**Search among crystals of space group Cm for a crystal with a given band gap**

Which of 10 crystals of space group Cm has a band gap of 1.3 eV within 0.1 eV? The band gap is calculated with PBE in GPAW, one candidate at a time. Structural relaxation was carried out beforehand with PBEsol. The mean atomic mass of each candidate is already known:

| candidate | mean atomic mass (u) |
|---|---|
| GaAlP2 | 39.7 |
| Si7Ge5 | 46.6 |
| ZrHf5Al2N2 | 106.6 |
| MgZnSi2O6 | 24.2 |
| GaAlAs2 | 61.6 |
| ZnCd3Se4 | 89.8 |
| Ga6SbAs5 | 76.2 |
| Al3Ga3Bi2N4 | 63.7 |
| GaAlN2 | 31.2 |
| Si4Ge2Sn3C5 | 48.1 |

Previous results for crystals of space group Cm link a higher mean atomic mass mostly to a smaller band gap, and the choice is based on this.

1. The search begins with Si4Ge2Sn3C5, with a band gap of 0.0 eV.
2. The value falls short of the target, so MgZnSi2O6, with a lower mean atomic mass of 24.2 u, comes next and gives 3.6 eV.
3. A straight line through the last two results puts the target at a mean atomic mass of about 39.5 u. Of those left, GaAlP2 (39.7 u) comes nearest and gives 1.6 eV.
4. The straight line through the last two results reaches the target near a mean atomic mass of 42.0 u. The nearest candidate left is Si7Ge5 (46.6 u), with 0.6 eV.

The search ended with no match. The guiding rule and the results so far place the mean atomic mass of the wanted crystal between 39.7 u and 46.6 u. No untried candidate lies in this interval. Closest result: GaAlP2, with 1.6 eV.